At which biaxial strain in the (001) plane does the density of InHO2 (Pmn2_1) come to 5.98 g/cm³, within 0.01 g/cm³? We answer this with calculations using PBE in VASP 6.6.1. Calculations were possible only at -3.6, -2.4, -1.2 and 0 %.

The search begins at 0 %, with a result of 5.90 g/cm³. The value so far is too low. Since stretching a crystal usually lowers its density, the next setting should lie on the side that corrects this, so we try -2.4 %, which gives 6.07 g/cm³.

The straight line through the last two points meets the target at roughly -1.1 %. At -1.2 %, the closest available setting, the result is 5.98 g/cm³. With this result inside the tolerance, we can stop the search.